The volume per atom across crystals that contain palladium and the choice of a candidate

We search 11 crystals that contain palladium for a crystal with a volume per atom of 15.370 Å³, accepting deviations up to 0.300 Å³. Each candidate is calculated separately with PBE in VASP.

The following table lists the mean atomic mass of each candidate, which is already known.

```
candidate	structure	mean atomic mass (u)
NiPd2MoGe2	P-4m2	85.46
LaGdPd2Sb4	P4mm	124.50
PdSi	zinc blende	67.25
VGaPd	Amm2	75.70
ZnPd	CsCl type	85.90
Fe4NiPd3B8	Cm	42.99
Pd2Pt2Si3Ge	Pm	94.99
CoNi2Pd	P4/mmm	70.68
Pd3Ru	Cu3Au type	105.08
CoPd	Imma	82.68
LaPd2As2	P4/mmm	100.32
```

In earlier results for crystals that contain palladium, those with a higher mean atomic mass have mostly shown a larger volume per atom too, and the selection of candidates relies on this.

1. We begin with CoNi2Pd, and the calculation gives 12.092 Å³.
2. This is too low, so the next candidate should have a higher mean atomic mass. We choose ZnPd, whose mean atomic mass is 85.90 u, and obtain 14.473 Å³.
3. The straight line through the last two results hits the target near 91.63 u in mean atomic mass. Of the crystals left, Pd2Pt2Si3Ge is nearest, with 94.99 u. It comes out at 15.619 Å³.

With this value inside the tolerance, the crystal sought has been found, and the search ends after three runs.